Adjusting pressure to reach a target density in Zn3GeO4 (Cm)

Goal: find the pressure at which the density of Zn3GeO4 (Cm) equals 5.42 g/cm³ to within 0.03 g/cm³. Method: PET-OMat-S calculations in UPET 0.3.1. For this question, the set of allowed settings is fixed: 0, 2, 4, 6 and 8 GPa.

We start at 0 GPa. The result is 5.12 g/cm³. The next run uses 2 GPa and gives 5.28 g/cm³. This choice follows from two facts: the value so far is too low, and pressure raises the density. A straight line through the last two runs reaches the target at about 3.7 GPa. The nearest available setting is 4 GPa, and it gives 5.41 g/cm³. This lies within the tolerance around the target, and the search is complete after three runs.